Minimum direct gap among crystals of space group P3m1

The task is to find, among 13 crystals of space group P3m1, one with a minimum direct gap of 0.617 eV, within 0.100 eV. Candidates are calculated one by one with HSE06 in VASP. Before these calculations, the structures were relaxed with PBE.

The mean atomic mass of each candidate is already known:

| candidate | mean atomic mass (u) |
|---|---|
| ScAlP2 | 33 |
| LaAgTeO | 98 |
| K2Mg2SbP | 47 |
| YAlBN3 | 28 |
| HfSi2Ge3 | 75 |
| SiGe15 | 70 |
| ZrHfGeO6 | 49 |
| YScInN3 | 48 |
| ZnCd2S3 | 64 |
| ZrSi3Ge4 | 58 |
| BaGaSnH | 82 |
| La2LuYO6 | 64 |
| HgPbTeS | 142 |

Among crystals of space group P3m1, earlier results link the two properties. When the mean atomic mass is higher, the minimum direct gap is mostly smaller. The choice follows this. Start with LaAgTeO. Result: 0.392 eV. Too low. Next comes a crystal with a lower mean atomic mass, BaGaSnH (82 u). Result: 0.691 eV. This is the crystal that was sought.